## Searching crystals that contain phosphorus for a wanted Fermi velocity

Using PBE in CP2K, I compute the Fermi velocity of one candidate after another among 10 crystals that contain phosphorus until one is at 3.224 ×10⁵ m/s to within 0.100 ×10⁵ m/s. All geometries come from an earlier relaxation with PBEsol.

For each candidate I already have the mean atomic mass:

```
candidate,mean atomic mass (u)
VCrP2 (P-3m1),41.2
Hf2PC (R-3m),100.0
LuYPCl (R3m),82.6
TaNbAsP (Imm2),94.9
MnCrAsP (P3m1),53.2
MoP (WC type),63.5
CrNiP2 (P-3m1),43.2
MgNbPBr (Pmm2),57.0
MnCrSbP (P3m1),64.9
MnCrBiP (P3m1),86.7
```

I go by a trend among crystals that contain phosphorus: a higher mean atomic mass usually comes with a higher Fermi velocity.

Starting with MoP, I get a Fermi velocity of 6.332 ×10⁵ m/s. The result is above the target, so I picked VCrP2, with a lower mean atomic mass of 41.2 u. Result: 3.085 ×10⁵ m/s. The last two results point, along a straight line, to a mean atomic mass near 42.2 u. I ran CrNiP2, whose mean atomic mass is 43.2 u, and got 2.760 ×10⁵ m/s. Against the rule of thumb, CrNiP2 took the result further from the target, which shows the mean atomic mass is not all that matters. To bring the value up I chose MnCrAsP, whose mean atomic mass of 53.2 u is higher. Its result is 3.177 ×10⁵ m/s. That matches 3.224 ×10⁵ m/s within tolerance, so I have my crystal.